# V2AlC (P6_3/mmc): finding the strain along [0001] under uniaxial stress that gives the wanted mean nearest-neighbour distance

At what strain along [0001] under uniaxial stress does the mean nearest-neighbour distance of V2AlC (P6_3/mmc) reach 2.167 Å, within 0.001 Å? We answer this with LDA calculations in VASP. The calculations can be done at 0, +1, +2 and +3 %. No other settings are available.

First run: at 0 %, we get 2.165 Å.
The last value was too low. Since stretching a crystal usually moves its atoms apart, the right move is toward +1 %. The result there is 2.170 Å.
So no setting hits the target. The target, 2.167 Å, falls between the results for 0 % and +1 %, two neighbouring settings, but both miss by more than the tolerance. The best we have is 0 %, which gives 2.165 Å. A straight line between the two results would reach the target near +0.4 %.